The search covers 10 crystals of space group R-3m. Target: a band gap of 1.986 eV, tolerance 0.200 eV. Each candidate is calculated separately with WC in GPAW. Structures: relaxed in advance with PBEsol, not with the method used for these values. The candidates and their known mean atomic mass values are as follows.

```
candidate,mean atomic mass (u)
Ba2NCl,81.03
NaN3,16.25
Ba2PCl,85.27
Ba2AsCl,96.26
InHgO2,86.85
CsMgCl3,52.71
Ta7Fe6,123.21
TaWC2,97.20
KAsS2,44.53
CrMoN2,43.99
```

For crystals of space group R-3m, earlier results show that those with a higher mean atomic mass mostly have a smaller band gap. The next candidate is chosen on this basis.

The search starts with TaWC2, which gives 0.000 eV. To raise the value, a crystal with a lower mean atomic mass is taken: CsMgCl3, at 52.71 u. Its result is 5.016 eV. Joining the last two results by a straight line gives a mean atomic mass of roughly 79.58 u for the target. The closest candidate left is Ba2NCl, with 81.03 u. It gives 0.898 eV. Search closed without a match. The results so far and the search rule place the wanted crystal at a mean atomic mass between 52.71 u and 81.03 u. None of the untried candidates falls in that interval. Closest result: Ba2NCl, at 0.898 eV.